At which pressure does the band gap of BaO (rock salt) come to 2.30 eV, to within 0.01 eV? We answer this question with r2SCAN calculations in GPAW. Runs may be carried out at 0, 1, 2 and 4 GPa, and at no other settings.

The first run, at 0 GPa, gives 2.38 eV. The first run was made at the extreme setting, and the value obtained is too high. Only settings on one side remain, so 1 GPa is taken next. It gives 2.34 eV.

Drawing a straight line through the two most recent points, we expect the target at roughly 2.0 GPa. The closest setting we can use is 2 GPa. It gives 2.30 eV. The result is within the tolerance, so the target of 2.30 eV is met and no further runs are needed.